Density of MgGa2GeN4 (I-4) as a function of biaxial strain in the (110) plane

This section searches for the biaxial strain in the (110) plane that gives MgGa2GeN4 (I-4) a density of 5.145 g/cm³, with a tolerance of 0.020 g/cm³. All runs use PBEsol, as implemented in the unnamed code. Calculations are available only at -1.5, 0, +1.5 and +3 %.

At 0 %, the first run yields 5.261 g/cm³.

It is known that stretching a crystal usually lowers its density. With the value so far too high, the search moves to +3 %, which yields 5.033 g/cm³.

A linear estimate from the last two runs places the target near +1.5 %. The closest setting that can be run is +1.5 %, and it gives 5.148 g/cm³.

This run is within the tolerance, and the search concludes after three runs.